Our target is a density of 3.368 g/cm³, within 0.400 g/cm³, among 13 crystals of two elements. Candidates are calculated one at a time with SevenNet-0 in SevenNet. We start from the mean atomic mass, known in advance for all candidates:

\begin{tabular}{lrr}
\hline
candidate & structure & mean atomic mass (u) \\
\hline
MoP2 & C2/m & 52.63 \\
WO3 & ReO3 type & 57.96 \\
NiSb & NiAs type & 90.23 \\
YHg & CsCl type & 144.75 \\
Co3Pt & Cu3Au type & 92.97 \\
RbF & zinc blende & 52.23 \\
Zn3Al & P6\_3/mmc & 55.78 \\
CoPd & CsCl type & 82.68 \\
LaAs & zinc blende & 106.92 \\
Li3P & Fm-3m & 12.95 \\
MnZn3 & Cu3Au type & 62.77 \\
Pt4Ir & I4/m & 194.51 \\
MgAl & R-3m & 25.64 \\
\hline
\end{tabular}

In earlier results for crystals of two elements, candidates with a higher mean atomic mass mostly also had a higher density, so we let the mean atomic mass steer the search.

For YHg, the first candidate, we obtain 9.227 g/cm³. The value lies above the target, so we move to NiSb, whose lower mean atomic mass of 90.23 u should help. It gives 8.540 g/cm³. This is too high, so we turn to a crystal with a lower mean atomic mass: MoP2, whose mean atomic mass is 52.63 u. It gives 5.951 g/cm³. A linear estimate from the two latest results points to a mean atomic mass around 15.12 u, and Li3P (12.95 u) is the nearest candidate still left. It gives 1.629 g/cm³. A straight line through the last two results puts the target at a mean atomic mass of about 28.92 u. Of the candidates left, MgAl comes nearest, with 25.64 u, and it gives 2.189 g/cm³. Following a straight line through the previous two results, the target lies at a mean atomic mass of about 52.36 u. We therefore take RbF, whose mean atomic mass of 52.23 u is closest among the rest, and obtain 2.780 g/cm³. In short, the search comes up empty. Judging by the results so far and the rule we followed, the wanted crystal should have a mean atomic mass between 52.23 u and 52.63 u, but the candidates not yet computed all lie outside this range. The closest value we obtained was 2.780 g/cm³, for RbF.